The aim is to find, by calculation with PBEsol in GPAW, the pressure for which the minimum direct gap of Mg4ZnSnO6 (P2/m) equals 1.17 eV within 0.01 eV. Calculations are available at 0, 2, 4 and 6 GPa and at no other settings.

At 0 GPa, the starting point, the result is 1.32 eV. The first run was placed at one end of the range of settings, and its result came out too high. Only settings on one side are left to try, so the search moves to 4 GPa, which gives 1.20 eV. Moving the same way as before, but further, the next run at 6 GPa gives 1.15 eV. Between 4 GPa and 6 GPa, two adjacent settings, the target of 1.17 eV is passed, but both results miss it by more than the tolerance. Of these, 6 GPa comes nearest, at 1.15 eV. Linear interpolation places the target at about 5.2 GPa.